Picking a crystal by Debye temperature among crystals of space group Cm that contain sulfur

Task: among 8 crystals of space group Cm that contain sulfur, find one with a Debye temperature of 251.72 K, within 4.00 K. Each candidate is calculated separately with PBE in GPAW 26.7.0. Before starting, look at the mean nearest-neighbour distance of the candidates, which earlier calculations provide:

\begin{tabular}{lr}
\hline
candidate & mean nearest-neighbour distance (Å) \\
\hline
Li2TiCu2S4 & 2.3288 \\
Rb2K2Se3S3 & 2.6876 \\
Cs2Rb2Se3S3 & 2.7391 \\
Na2Bi2TeS3 & 2.8684 \\
GeSnS2 & 2.6100 \\
Ge3TeSeS & 2.6164 \\
Zn2CdSe2S & 2.4403 \\
GeSnTeS & 2.6763 \\
\hline
\end{tabular}

For crystals of space group Cm that contain sulfur, the mean nearest-neighbour distance and the Debye temperature mostly move in opposite directions in earlier results, with a larger mean nearest-neighbour distance going with a lower Debye temperature. The choice below follows this.

The first candidate is Rb2K2Se3S3, with a Debye temperature of 164.04 K.

Too low. A smaller mean nearest-neighbour distance is needed, so Zn2CdSe2S (2.4403 Å) is next, giving 252.36 K.

Since the result lies within the tolerance, the search is over and this crystal is the one sought.